# Adjustment of share of Ge replaced by Si to meet a net spin moment per atom specification for MnPdGe (P-62m)

The task is to locate the share of Ge replaced by Si at which MnPdGe (P-62m) reaches a net spin moment per atom of 1.021 μB, with a tolerance of 0.004 μB. Calculations were done with LDA in GPAW 26.7.0. Runs are available only at 0, 33.3, 66.7 and 100 %.

At 100 %, the starting point, the result is 0.989 μB.

Run one was made at the end of the range and returned too low a value. That leaves settings on one side only. 33.3 % comes next and gives 1.023 μB. That is within tolerance of the target, so the search stops here.